Using PET-OMat-S in UPET, I went through 13 crystals that contain nickel one at a time to find one with a Debye temperature of 433.47 K, allowing 7.00 K. Each candidate's mean atomic mass was known in advance and is given here.

```
candidate,structure,mean atomic mass (u)
NiCuRh4S8,F-43m,56.45
CoNiRu2Si8,Cm,45.37
Ni3PdPt2SiGe2,Pm,94.00
ZnGa4Ni,C2/m,67.16
NiPd3Pt2Si3,Pm,94.71
Co2NiRuSi8,P4/mmm,41.86
Co2Ni4Pd,R-3m,65.58
NiPtIr2Si4,Pm,93.82
NiPtW2,Pmmm,155.36
Mn2Co2Ni3Pd,Pmm2,63.78
CoNi5CuPt,I2_12_12_1,76.38
Fe7Ni,Cmmm,56.20
Fe3Co3Ni5Pt,Pm,69.41
```

Earlier results for crystals that contain nickel showed that those with a higher mean atomic mass mostly had a lower Debye temperature, so I used that to guide the choice.

First I calculated NiCuRh4S8. Its Debye temperature was 300.40 K.

The result fell short, so the next pick was Co2NiRuSi8, which has a lower mean atomic mass (41.86 u). That gave 462.97 K.

The last two points, on a straight line, pointed to a mean atomic mass of about 44.51 u. Among the remaining crystals, CoNiRu2Si8 with 45.37 u was closest. It gave 444.77 K.

Too high, so I moved to a higher mean atomic mass and tried Fe7Ni, whose mean atomic mass is 56.20 u. The result was 409.13 K.

After four runs, I stopped the search with nothing found. The target was 433.47 K. The results and the search rule put the wanted mean atomic mass between 45.37 u and 56.20 u, and no candidate left untried had a mean atomic mass there. The nearest we got was CoNiRu2Si8, with 444.77 K.